The aim is to find the biaxial strain in the (11-20) plane at which the density of BN (wurtzite) equals 3.506 g/cm³, within a tolerance of 0.010 g/cm³. The calculations use PET-OMat-S in UPET. The set of settings at which calculations were possible is limited to -1.6, -0.8, 0, +0.8 and +1.6 %.

The first calculation, at 0 %, gives 3.456 g/cm³. At this stage the result is too low. It is known that stretching a crystal usually lowers its density, and the search therefore moves to -0.8 %. This setting gives 3.506 g/cm³. This lies within the tolerance around the target of 3.506 g/cm³, and the search ends after two runs.